**Screening crystals of space group P-6m2 that contain sulfur by elastic constant C11**

We look for an elastic constant C11 of 37.9 GPa, to within 7.0 GPa, among 8 crystals of space group P-6m2 that contain sulfur, calculating the candidates one by one with PET-OMat-S in UPET.

For each candidate, the mean nearest-neighbour distance is available from previous calculations and is listed below.

```json
[
  {"candidate": "NaLi2CuS2", "mean nearest-neighbour distance (Å)": 2.582},
  {"candidate": "Na6GeS", "mean nearest-neighbour distance (Å)": 2.954},
  {"candidate": "Ti3SeS2", "mean nearest-neighbour distance (Å)": 2.501},
  {"candidate": "Na6CS", "mean nearest-neighbour distance (Å)": 2.688},
  {"candidate": "Na6SiS", "mean nearest-neighbour distance (Å)": 2.945},
  {"candidate": "TiWSN", "mean nearest-neighbour distance (Å)": 2.232},
  {"candidate": "Rb2HfCdS4", "mean nearest-neighbour distance (Å)": 2.649},
  {"candidate": "CaY2SnS6", "mean nearest-neighbour distance (Å)": 2.607}
]
```

Within crystals of space group P-6m2 that contain sulfur, earlier results show the mean nearest-neighbour distances and elastic constants C11 mostly moving in opposite directions, with a larger mean nearest-neighbour distance usually meaning a lower elastic constant C11. This is what guides our choice.

1. Starting with Na6SiS, we get 26.6 GPa.
2. The result is below the target, so we pick a crystal with a smaller mean nearest-neighbour distance. Na6CS, at 2.688 Å, gives 18.0 GPa.
3. The result for Na6CS moved away from the target, against the rule of thumb, so the mean nearest-neighbour distance is not all that counts. We carry on with the search. To bring the result up, we choose CaY2SnS6, whose mean nearest-neighbour distance is smaller at 2.607 Å. The calculation gives 69.6 GPa.
4. The straight line through the last two results meets the target at a mean nearest-neighbour distance of about 2.657 Å, so Rb2HfCdS4, with 2.649 Å, comes next. It gives 41.3 GPa.

With this result inside the tolerance, the search has found its crystal after four runs.